The aim is to find, among 16 crystals of space group R3m that contain carbon, a crystal whose lattice parameter a is 3.0524 Å to within 0.0200 Å. Candidates were calculated one after another using rev-vdW-DF2 in VASP 6.6.1. Each candidate is listed below together with its known mean atomic mass.

```
candidate,mean atomic mass (u)
Ge2C3,36
TaC,96
GeSiC2,31
HfSi4SnC4,46
Si4GeC3,28
GeSn3C6,50
BeGeTeC,55
Si4SnPbC4,49
Pt2Si3Sn2C3,75
VInGeC,63
SnPbSeC,104
Zr2Si3GeC4,39
TaSi6Ge2C5,40
TiNbCN,42
GeSn6C7,62
SiSn6C3,78
```

Within crystals of space group R3m that contain carbon, the mean atomic mass and the lattice parameter a have mostly risen together in earlier results, those with a higher mean atomic mass having a larger lattice parameter a. The next candidate is chosen accordingly. For SnPbSeC, the first candidate, the calculated lattice parameter a is 3.6999 Å. As the result exceeds the target, the search moves to a lower mean atomic mass. The next candidate, Si4GeC3 (28 u), yields 3.0484 Å. This crystal meets the target within the tolerance and is the one sought.